### Finding the biaxial strain in the (0001) plane that gives NaAgBrCl (R3m) its wanted maximum zone-centre phonon frequency without LO shift

The task: find the biaxial strain in the (0001) plane that gives NaAgBrCl (R3m) a maximum zone-centre phonon frequency without LO shift of 165.43 cm⁻¹, within 0.60 cm⁻¹. We use PBEsol in VASP 6.6.1. Only the settings -1.5, -0.75, 0, +0.75 and +1.5 % are available for a run, and the search stays within them.

At -0.75 %, the first calculation yields 171.07 cm⁻¹. The result lies above the target, and one run leaves the direction open. We therefore calculate at -1.5 % and find 174.89 cm⁻¹. Since the value moves away from the target, the search continues on the other side at +0.75 % and finds 165.04 cm⁻¹. This lies within the tolerance, so the search stops after three runs.